Biaxial strain in the (001) plane and the Debye temperature of LiC (Immm): locating a target value

Exercise: at which biaxial strain in the (001) plane does the Debye temperature of LiC (Immm) reach 677.76 K, within 0.90 K? We answer this with calculations using PBEsol in Quantum ESPRESSO. The runs can be done at -0.8, 0, +0.8 and +1.6 %. No other settings are possible.

The first setting is 0 %. The value there is 679.76 K.

Too high. With one point we cannot tell which way to move. So we try −0.8 %. The result is 683.84 K.

The last step went the wrong way. So the next run is at +0.8 %, on the other side. It gives 675.05 K.

Compare the neighbouring settings 0 % and +0.8 %. One result lies above 677.76 K and one below. Neither is within the tolerance, so no setting fits. The nearer result belongs to 0 %: 679.76 K. A straight line between them meets the target at about +0.34 %.

Here are the runs from this exercise, listed in the order they were made.

| strain (%) | elastic Debye temperature (K) |
|---|---|
| 0 | 679.76 |
| −0.8 | 683.84 |
| 0.8 | 675.05 |